Which share of C replaced by Ge gives C (diamond) a lattice parameter a of 3.60 Å? A deviation of up to 0.10 Å is accepted. The lattice parameter a is calculated with PET-OMat-S in UPET. The choice of setting is limited to 0, 62.5, 87.5 and 100 %.

The first setting tried is 100 %. It yields 5.77 Å. The result is too high, and the first run sat at the edge of the range. So only one direction is left. Running 87.5 % gives 5.47 Å.

A straight line through the last two runs reaches the target near 10 %. The nearest available setting is 0 %, which gives 3.57 Å. Close enough to the target of 3.60 Å. The search ends after three runs.